# Picking out one of the crystals of four elements by its longitudinal speed of sound

The question is which of 14 crystals of four elements has a longitudinal speed of sound of 4.159 km/s, within 0.200 km/s. We calculate the longitudinal speed of sound with PET-OMAD-S in UPET, one candidate at a time. Earlier calculations give us the volume per atom for each candidate. They are collected here:

```
candidate,structure,volume per atom (Å³)
GaInSeS,P2_1,22.63
GaIn2Sb2As,Imm2,30.27
Sr2Zn4InTl,R-3m,22.10
Ga2InAs2P,P3m1,23.61
BeCd2TeSe2,P3m1,26.04
YScInN3,P3m1,12.63
CsPbBrCl2,P4/mmm,37.11
NbV3Fe4Sb4,P-43m,16.04
Ti2VCN2,P-3m1,9.18
Sr4H4Br3Cl,I4mm,20.35
Li2TiMoO6,R3,9.95
ZnCu2PbS4,Pmn2_1,20.14
Si9GeSnC,Cm,19.31
Mg2Zn3TeS4,R3m,22.21
```

We can lean on what is known for crystals of four elements. There, those with a larger volume per atom have mostly shown a lower longitudinal speed of sound, and this guides the choice.

We start with NbV3Fe4Sb4, and its longitudinal speed of sound comes out at 5.140 km/s.

The value is above the target, so we move to ZnCu2PbS4, with its larger volume per atom of 20.14 Å³. It gives 4.242 km/s.

Since the result is within the tolerance of the target value, this is the crystal we wanted.